The target is a density of states near the Fermi level of 0.36 states/eV per atom for Ni6Ge2P (P-62m), within 0.01 states/eV per atom, and the setting to be found is the thickness of a film with (10-10) faces. All runs use PBEsol in the unnamed code. The available settings are limited to 5.3, 10.6, 15.9 and 21.2 Å, and no runs are possible between or beyond them.

Starting at 10.6 Å, the calculation gives 0.44 states/eV per atom. Since the result is too high and the direction is not known from a single run, we try 15.9 Å. This gives 0.36 states/eV per atom. This meets the tolerance, and no further runs are needed.